Finding a crystal with a given density among crystals that contain silicon

The question is which of 9 crystals that contain silicon reaches a density of 9.50 g/cm³, to within 0.20 g/cm³. Each candidate is calculated separately with r2SCAN, using the unnamed plane-wave code.

We already know the mean atomic mass of each candidate. These values are listed here.

| candidate | structure | mean atomic mass (u) |
|---|---|---|
| Ta3WSi4Ge4 | Cm | 94.13 |
| SiGe2SnO8 | Cmm2 | 35.00 |
| Pd2Si | P-62m | 80.31 |
| Y2NiSiS6 | P4/mmm | 45.70 |
| Si5C7 | C2 | 18.71 |
| TiPtRuSi2 | I-4m2 | 80.04 |
| SiGeSn | C2/m | 73.14 |
| Ti2SiGeO8 | Immm | 27.04 |
| LuSiO | R-3m | 73.02 |

For crystals that contain silicon, earlier results give a useful rule: when the mean atomic mass is higher, the density is mostly higher too. The choice below follows this rule. Candidate 1 is SiGe2SnO8, with a calculated density of 6.07 g/cm³. This is too low, so the next candidate should have a higher mean atomic mass. We take SiGeSn, whose mean atomic mass is 73.14 u. It gives 4.77 g/cm³. For SiGeSn, the value went the wrong way, contrary to the rule of thumb. This shows that the mean atomic mass is not the only factor. We continue. To raise the result, we choose a higher mean atomic mass. The candidate Ta3WSi4Ge4 (94.13 u) gives 10.42 g/cm³. To lower the result, we choose a lower mean atomic mass. The candidate Pd2Si (80.31 u) gives 9.46 g/cm³. This matches the target of 9.50 g/cm³ within the tolerance, so this crystal is the one we are looking for.